### Selection of films that contain oxygen by minimum direct gap

Which of 11 films that contain oxygen has a minimum direct gap of 0.60 eV, within 0.10 eV? The minimum direct gap is calculated for one candidate at a time with PBE+D3(BJ) in SIESTA. Earlier calculations give the mean nearest-neighbour distance of each candidate. They are listed below.

```
candidate       crystal structure    film  mean nearest-neighbour distance (Å)
ZnCdO2(11-20)                 R3m   5.0 Å                               1.9776
Li2SO4(001)                P2_1/c   8.0 Å                               1.6233
Li2O(110)            antifluorite   4.9 Å                               1.9428
MgSiO3(10-11)                 R-3   8.0 Å                               1.7869
Ag2O(111)                   Pn-3m   8.3 Å                               2.0874
MgZnO2(10-10)                R-3m   3.5 Å                               2.0084
La2O3(0001)                 P-3m1   5.9 Å                               2.4337
KCaCO3F(11-20)              P-6m2  12.7 Å                               1.7815
Ba2LaSbO6(010)               C2/m   9.1 Å                               2.1938
RbAlO2(010)                Pna2_1   4.0 Å                               1.9737
GaInO3(10-11)                 R-3   8.6 Å                               1.9549
```

The choice is guided by earlier results for films that contain oxygen. In these, a larger mean nearest-neighbour distance mostly comes with a smaller minimum direct gap.

Starting with MgZnO2(10-10) gives 1.53 eV.

This is too high. A crystal with a larger mean nearest-neighbour distance is next: Ag2O(111), with 2.0874 Å. It gives 0.60 eV.

That is close enough to 0.60 eV. This crystal is the one looked for.